There are 9 crystals of two elements to choose from. The target is a maximum atomic spin moment of 0.344 μB, with a tolerance of 0.060 μB. The candidates are calculated one after another with BLYP in VASP. Before these calculations, all structures were relaxed with PBEsol.

Earlier calculations give the density of states near the Fermi level for every candidate. We collect them in the following table.

| candidate | structure | DOS within 0.2 eV of the Fermi level (states/eV per atom) |
|---|---|---|
| FeB | Pnma | 0.8 |
| Mn3Sn | P6_3/mmc | 1.0 |
| FeNi | P4/mmm | 0.6 |
| MnZn | CsCl type | 0.6 |
| Fe2Pb | P6_3/mmc | 1.0 |
| AuIr | WC type | 1.3 |
| Fe3Sn | P6_3/mmc | 0.7 |
| Fe2C | Pnnm | 0.8 |
| FeGe | P6/mmm | 0.8 |

Earlier results for crystals of two elements show a trend. Those with a higher density of states near the Fermi level mostly have a smaller maximum atomic spin moment. We use this to guide the choice. The first candidate is FeGe. Its maximum atomic spin moment comes out as 1.343 μB. The last result is above the target. So I looked for a higher density of states near the Fermi level. Mn3Sn has a density of states near the Fermi level of 1.0 states/eV per atom and gives 1.634 μB. The result for Mn3Sn moved away from the target, against the rule of thumb. So the density of states near the Fermi level is not all that counts. The search continues. Since the value is too high, the search moves to a higher density of states near the Fermi level. The next candidate is AuIr, with 1.3 states/eV per atom. It gives 0.306 μB. The result lies within the tolerance. This crystal is the answer, found after three runs.